A crystal with a chosen formation energy, picked from crystals of space group C2/m

Search over 14 crystals of space group C2/m for a formation energy of −0.968 eV/atom, within 0.070 eV/atom. Method: AM05. Program: SIESTA. One candidate per run. For every candidate, the mean atomic mass is already known. It is listed below.

```
candidate   mean atomic mass (u)
Hf5As5O2                     108
Ta4Co7Cu                     100
Li3Cu2SbO6                    30
TaNb3C2N2                     64
Pb4Te2SeS                    149
AlFeBi2O6                     60
InAgSb2                      117
Zr8SiCN6                      53
TlBiTeSe                     155
KSrFe4As4                     65
Na3Li2Cl5                     26
Hf5N5O2                       83
In2Au3Sn                     157
Na3Ag2Cl5                     46
```

In earlier data on crystals of space group C2/m, candidates whose mean atomic mass is higher mostly also have a formation energy that is higher. The next pick relies on this.

Ta4Co7Cu is calculated first. It gives −0.231 eV/atom.

Above the target. A lower mean atomic mass is needed, so Zr8SiCN6 comes next, with 53 u. Its result is −1.511 eV/atom.

Linear estimate: a mean atomic mass of about 73 u. Nearest remaining candidate: KSrFe4As4, with 65 u. Result: −0.381 eV/atom.

By a straight line through the two latest results, the target lies near a mean atomic mass of 59 u. AlFeBi2O6 is closest among the rest, at 60 u, and gives −1.594 eV/atom.

Below the target. A higher mean atomic mass is needed, so TaNb3C2N2 comes next, with 64 u. Its result is −1.014 eV/atom.

This crystal meets the target. Done.